Target: a lattice parameter a of 5.3780 Å for Ni3Sn2S2 (R-3m), within 0.0080 Å. Setting varied: pressure. Method: MACE-MPA-0 in MACE 0.3.16. For this question, the choice is limited to 0, 2.5, 5 and 7.5 GPa, since those are the only settings at which runs are possible.

We start at 5 GPa. This gives 5.3305 Å. The current value is too low, and pressure usually shortens the lattice parameters. This points to 0 GPa as the next setting. The run gives 5.4396 Å. The last two runs suggest, by a straight line, a setting of about 2.8 GPa. At 2.5 GPa, the closest available, the result is 5.3806 Å. This is acceptably close to the target of 5.3780 Å, so the search is complete.